I need the biaxial strain in the (0001) plane at which VPtSnSe6 (P3m1) has a volume per atom of 22.668 Å³, with a tolerance of 0.020 Å³. To find it I ran rev-vdW-DF2 calculations in VASP 6.6.1 at several settings. Only the following settings can be run: -1, 0, +1 and +2 %.

At 0 % the result is 22.521 Å³. It is known that stretching a crystal usually gives it more volume. The value I have is too low, so I stepped to +1 % on the appropriate side and obtained 22.676 Å³. This is close enough to the target of 22.668 Å³, and the search ends after two runs.